Searching crystals that contain oxygen for a target Debye temperature

Target: a Debye temperature of 302.55 K, within 10.00 K, from a pool of 9 crystals that contain oxygen. Each run covers one candidate, using PBEsol in the unnamed plane-wave code. From earlier calculations, the volume per atom of every candidate is already known:

```
candidate,structure,volume per atom (Å³)
BaScAlB2O7,R3,16.0
Mg3CdSiSnO8,R3m,11.1
Hf2SnO6,C2,23.2
Mg2Sb3AsO12,Cmm2,10.9
ScZrTaO6,P4_2nm,12.1
Mg2BiSb3O12,Cmm2,11.7
ZrTiPb2O6,R3m,13.3
NaLaZr2O6,P4/mmm,13.7
AlPO4,C222_1,15.2
```

Earlier results for crystals that contain oxygen show that those with a larger volume per atom mostly have a lower Debye temperature. This guides the choice of candidates.

1. We start with Mg2Sb3AsO12, which gives 624.38 K.
2. Above target, so we choose a larger volume per atom. BaScAlB2O7 (16.0 Å³) gives 359.74 K.
3. The value lies above the target. Next is Hf2SnO6, whose volume per atom of 23.2 Å³ is larger, and it gives 148.81 K.

After three runs, no untried candidate has a volume per atom between 16.0 Å³ and 23.2 Å³, which is the range where the results and the search rule place the wanted crystal. Closest was BaScAlB2O7, with 359.74 K.